The task is to find, among 12 crystals of four elements, one with a maximum zone-centre phonon frequency without LO shift of 374.70 cm⁻¹ within 20.00 cm⁻¹. Candidates are calculated one by one with PET-MAD-S 1.6 in UPET.

For each candidate, the mean atomic mass is already available:

| candidate | mean atomic mass (u) |
|---|---|
| AlGaCuSe4 (I-4) | 68 |
| Zn5SnTeSe5 (P3m1) | 81 |
| BeAg2GeS4 (I-42m) | 53 |
| Cu2Ag3PdSn2 (Pm) | 99 |
| CuGeAsS (R3m) | 61 |
| VW2CN2 (P3m1) | 76 |
| LiCuIBr (P3m1) | 69 |
| MgCdAuSn (F-43m) | 113 |
| V2AgHO6 (R3) | 31 |
| LaYCuS4 (I4mm) | 60 |
| Sn6Te3Se2S (C2/m) | 107 |
| GaInSbP (Pmm2) | 84 |

The search is guided by a trend seen in earlier results for crystals of four elements: where the mean atomic mass is higher, the maximum zone-centre phonon frequency without LO shift is mostly lower. First comes LaYCuS4. Its maximum zone-centre phonon frequency without LO shift is 396.18 cm⁻¹. Too high, so the search moves to a higher mean atomic mass. The choice is AlGaCuSe4, with 68 u, which gives 345.25 cm⁻¹. By a linear estimate, the target lies at a mean atomic mass of about 63 u. The next candidate is CuGeAsS, nearest at 61 u, with a result of 372.70 cm⁻¹. The result lies within the tolerance, so this crystal is the one sought. The search took three runs.